The question here is at which strain along [010] under uniaxial stress the uniaxial stress of Si4Ge5Sn (Cm) reaches 1.384 GPa, to within 0.200 GPa. We answer it with PET-OMat-S calculations in UPET. Any answer must be taken from the settings that can actually be run, which are -1.5, -0.75, +0.75 and +1.5 %.

We start at -1.5 %, which gives -1.783 GPa. The current value is too low. It is known that more stretching needs more tensile stress, so +0.75 % is the sensible next step. The run at +0.75 % gives 0.736 GPa. From a straight line through the last two runs, the target should lie near +1.33 %. A run at +1.5 %, the nearest setting on offer, gives 1.506 GPa. That is within the tolerance, and the search is complete.